### Which of the films that contain molybdenum has the density of states near the Fermi level we want

We look for a crystal with a density of states near the Fermi level of 1.032 states/eV per atom, within 0.030 states/eV per atom, among 14 films that contain molybdenum, calculating one candidate after another with LDA in Quantum ESPRESSO.

Earlier calculations already give the mean nearest-neighbour distance of each candidate, as the table below shows.

```
candidate       crystal structure                     film  mean nearest-neighbour distance (Å)
NiMo2B2(010)                 Immm                    6.7 Å                               2.0164
TiMo(010)                    Cmmm                    9.2 Å                               2.6143
TiTaWMo(010)                 Cmm2                    6.8 Å                               2.6677
Ti3Mo2Si5(010)                  –  10 Å, Mo at the surface                               2.6008
WMo(100)                     Cmmm                    7.8 Å                               2.6249
WMoC2S2(010)                   Cm                    3.7 Å                               1.8766
WMo4(010)                    Fmmm                    4.4 Å                               2.5358
Mo2N(10-11)                  R-3m                    9.8 Å                               2.0725
TiMoN2(11-20)               P-6m2                    7.1 Å                               2.0143
WMoN2(11-20)             P6_3/mmc                    5.6 Å                               2.0579
Ni3Mo(100)                   Pmmn                    6.2 Å                               2.4364
NbMo5(010)                   Cmmm                   20.0 Å                               2.6712
TaMoN2(10-10)               P-3m1                    9.9 Å                               2.1169
Mo2P2O(0001)                 R-3m                   18.6 Å                               2.0475
```

Looking at earlier results for films that contain molybdenum, a larger mean nearest-neighbour distance generally comes with a higher density of states near the Fermi level. This trend, limited to films that contain molybdenum, shapes the search.

We start with TiTaWMo(010), which gives 1.219 states/eV per atom. That is too high, so the next candidate should have a smaller mean nearest-neighbour distance: Ni3Mo(100), with 2.4364 Å. It gives 0.966 states/eV per atom. From the last two results, the linear estimate is a mean nearest-neighbour distance of about 2.4967 Å. WMo4(010) comes nearest among those not yet tried, with 2.5358 Å, and gives 0.987 states/eV per atom. The last result is too low. Going to a larger mean nearest-neighbour distance means Ti3Mo2Si5(010), with 2.6008 Å, and its result is 0.893 states/eV per atom. The result for Ti3Mo2Si5(010) moved away from the target, against the rule of thumb, so the mean nearest-neighbour distance is not all that counts. The search goes on. Since the value is below the target, a crystal with a larger mean nearest-neighbour distance comes next. WMo(100), whose mean nearest-neighbour distance is 2.6249 Å, yields 1.258 states/eV per atom. Too high, so we turn to a smaller mean nearest-neighbour distance, choosing TiMo(010) (2.6143 Å), which gives 1.033 states/eV per atom. With that result, the search has found its crystal, after six runs.